A change in volume per atom of −1.06 %, within 0.20 %, was sought among 12 point defects in crystals that contain arsenic by calculating one candidate at a time with MACE-MPA-0 in MACE.

For each candidate, the distance to the site's neighbours is known from previous calculations and is shown in the table below.

```
candidate    crystal structure                      defect  mean distance to neighbours (Å)
GaAs               zinc blende   B-doped, cell of 32 atoms                            2.202
AlGaSbAs                  Pmm2  Hg-doped, cell of 32 atoms                            2.729
AlAs                  wurtzite                      25% Ge                            2.515
CaAuAs                P6_3/mmc                      25% La                            3.278
Al3In2AsP4                 R3m  Ge-doped, cell of 40 atoms                            2.426
AlGa7As8                    Pm   N-doped, cell of 32 atoms                            2.078
GaInAsN                    R3m   O-doped, cell of 28 atoms                            1.950
In4AsP3                  I-42m  Te-doped, cell of 32 atoms                            2.871
Al4Ga4As3P5                 Cm   C-doped, cell of 32 atoms                            2.065
Al3AsP2                   C222  Cd-doped, cell of 24 atoms                            2.583
Fe2As                   P4/nmm                      25% Ge                            2.498
AlGaAsP                    R3m  Sn-doped, cell of 28 atoms                            2.587
```

For point defects in crystals that contain arsenic, earlier results indicate that the change in volume per atom is mostly larger where the distance to the site's neighbours is larger. This was taken into account when the candidates were chosen. The search was begun with N-doped AlGa7As8, for which −3.63 % was obtained. As the value fell short of the target, Cd-doped Al3AsP2, whose distance to the site's neighbours is larger at 2.583 Å, was calculated next and gave 2.59 %. Drawing a straight line through the last two results gives a distance to the site's neighbours of about 2.287 Å. Calculation of B-doped GaAs, the nearest remaining candidate at 2.202 Å, yielded −2.66 %. The two most recent results, joined by a straight line, point to a distance to the site's neighbours of roughly 2.318 Å. Ge-doped Al3In2AsP4, with 2.426 Å, is the nearest remaining candidate, and its calculation gave −0.97 %. This crystal is thus the one that was looked for, and no further candidates were calculated.